The elastic constant C12 of HgSe (zinc blende) as a function of the pressure

We seek the pressure at which HgSe (zinc blende) has an elastic constant C12 of 66.5 GPa. A deviation of 2.0 GPa is accepted. The elastic constant C12 is calculated with PBEsol, using VASP. Only the settings 0, 2, 4, 6 and 8 GPa can be computed. Values between them are not available.

We begin at 0 GPa. The result is 46.5 GPa.

The value from the first run is too low. That run used the outermost setting, so nothing lies further in that direction. We therefore turn to 4 GPa, and obtain 67.2 GPa.

The target of 66.5 GPa is thus met. The search required two runs.